For 10 crystals that contain gallium, the question is which one has a band gap of 0.5 eV, give or take 0.1 eV. The band gap of each candidate is calculated in turn with LDA in VASP 6.6.1. The geometries come from an earlier relaxation with r2SCAN. Already available for all candidates is the mean atomic mass, given in this table.

| candidate | structure | mean atomic mass (u) |
|---|---|---|
| ScGaSiGeO7 | P1 | 29.8 |
| Al2Ga3InP6 | C2 | 47.0 |
| SrGaSiH | P3m1 | 46.6 |
| Al3Ga2Sb5 | I-4m2 | 82.9 |
| GaInCu2O4 | Imm2 | 47.0 |
| HfZnGa2N4 | I-42m | 54.9 |
| GaSb | zinc blende | 95.7 |
| GaIn3As4 | P3m1 | 89.2 |
| Ga2SbAs | R3m | 84.0 |
| GaCuO2 | R-3m | 41.3 |

Guided by earlier results for crystals that contain gallium, the search assumes that a higher mean atomic mass mostly means a smaller band gap. Starting with HfZnGa2N4, the calculation gives 2.2 eV. The result exceeds the target. Moving to a higher mean atomic mass, the next candidate is GaIn3As4 (89.2 u), which gives 0.0 eV. The last two results, joined by a straight line, point to a mean atomic mass near 81.4 u. Next is Al3Ga2Sb5, whose mean atomic mass of 82.9 u is the closest remaining. The result is 0.5 eV. For Al3Ga2Sb5, the result of 0.5 eV meets the target. In total, three runs were needed.